I need the share of S replaced by Se at which ZnS (zinc blende) has a lattice parameter a of 5.4162 Å, with a tolerance of 0.0200 Å. To find it I ran rev-vdW-DF2 calculations in CP2K at several settings. Only the following settings can be run: 0, 25, 50, 75 and 100 %.

At 100 % the result is 5.7307 Å. The first run was at the end of the setting range, and its value was too high. With only one direction left, I moved to 50 %, which gave 5.5773 Å.

The direction was right, but the step was too short. The next run is at 25 %, with 5.5035 Å. That step went the right way but not far enough, so I moved on to 0 %. It gives 5.4302 Å. That is within tolerance, so I stopped there.